To locate the biaxial strain in the (0001) plane that brings the in-plane stress of MgGaInO4 (R3m) to -9.38 GPa (tolerance 0.80 GPa), we carried out a series of PBEsol calculations with VASP. Calculations are available only at the following settings: -3, -1.5, +1.5 and +3 %.

At +1.5 %, the calculation gives 3.81 GPa. Because more stretching needs more tensile stress, a value that is too high indicates on which side the target lies. The next run was therefore made at -1.5 % and yielded -4.35 GPa. From a linear estimate based on the last two runs, the target should be reached near -3.3 %. The run at -3 %, the nearest available setting, gives -9.23 GPa. The result is within the tolerance, so no further runs were required.